This memo tracks a search over 14 crystals that contain hydrogen. Target elastic constant C44: 48.70 GPa, within 2.00 GPa. Runs use LDA in Quantum ESPRESSO, one crystal at a time. The candidates and their mean nearest-neighbour distance, as found in earlier calculations, are as follows.

| candidate | structure | mean nearest-neighbour distance (Å) |
|---|---|---|
| LaH2 | fluorite | 2.4073 |
| HfH2 | I4/mmm | 2.0168 |
| BaHF | half-Heusler | 2.6423 |
| LiSrH3 | cubic perovskite | 2.0021 |
| CaH2 | fluorite | 2.2938 |
| VH2 | fluorite | 1.7901 |
| MgH2 | rutile | 1.9049 |
| LiPbH3 | cubic perovskite | 1.9976 |
| BaLiH3 | cubic perovskite | 2.1115 |
| SrIn2H2 | P-3m1 | 2.0466 |
| BeH2 | rutile | 1.5532 |
| ZrH2 | I4/mmm | 2.0530 |
| ScH2 | fluorite | 2.0283 |
| LiH | rock salt | 1.9551 |

For crystals that contain hydrogen, earlier results show a trend: those with a larger mean nearest-neighbour distance mostly have a lower elastic constant C44. The search uses this. BaHF is calculated first and gives 27.71 GPa. Too low. Next is a crystal with a smaller mean nearest-neighbour distance: LaH2, at 2.4073 Å. It gives 47.78 GPa. At 47.78 GPa, LaH2 is close enough to 48.70 GPa. The search ends after two runs.